## Tuning the mean nearest-neighbour distance of CaC2 (I4/mmm) by pressure

The question here is which pressure gives CaC2 (I4/mmm) a mean nearest-neighbour distance of 1.675 Å, within 0.001 Å, and we settled it with PBEsol calculations in CP2K. Calculations are available only at 0, 2, 4, 6 and 8 GPa, so the answer is limited to these settings.

The first run, at 0 GPa, gives 1.688 Å.

So far the result is too high. Because pressure usually brings the atoms closer together, the search continued with 4 GPa and obtained 1.675 Å. The target, 1.675 Å, is thus reached within the tolerance after two runs, and the search ends.